For Cu (fcc), we look for the pressure giving a mean nearest-neighbour distance of 2.5373 Å, accepting results within 0.0010 Å. The calculations use PET-OMat-S in UPET. The permitted settings are fixed at 0, 1.5, 3 and 4.5 GPa, and no other values can be requested.

A first calculation at 0 GPa returns 2.5541 Å. At this point the result is too high. It is known that pressure usually brings the atoms closer together, so the search moves to 3 GPa, obtaining 2.5375 Å. As this falls within the tolerance, the search is complete after two runs.